## Ti3Nb2Al3 (P6_3/mcm): finding the right biaxial strain in the (10-10) plane for a target density

What biaxial strain in the (10-10) plane puts the density of Ti3Nb2Al3 (P6_3/mcm) at 4.84 g/cm³? Within 0.01 g/cm³ is good enough. We try settings one by one with PET-MAD-S 1.6 in UPET 0.3.1. Runs are possible at -1.5, -0.75, 0, +0.75 and +1.5 %. That's the full list.

Start with 0 %. It comes out at 4.89 g/cm³.

Right now we are too high. Here is the physics: stretching a crystal usually lowers its density. That points to +0.75 %. The result is 4.84 g/cm³. This one is within the tolerance. So we are finished. It took two runs.